The task is to find the pressure at which TiIr (CsCl type) has a lattice parameter a of 3.0376 Å, within 0.0020 Å. I use PBEsol calculations in GPAW 26.7.0 for it. Keep in mind that the setup allows 0, 4, 8 and 12 GPa and nothing else.

I start at 0 GPa and get 3.0848 Å. So far the value comes out too high. I choose 8 GPa next because pressure usually shortens the lattice parameters, and it gives 3.0526 Å. The linear estimate from the last two runs puts the target at about 11.7 GPa. At 12 GPa, the closest setting I can use, the value is 3.0382 Å. It falls within the tolerance, which ends the search after three runs.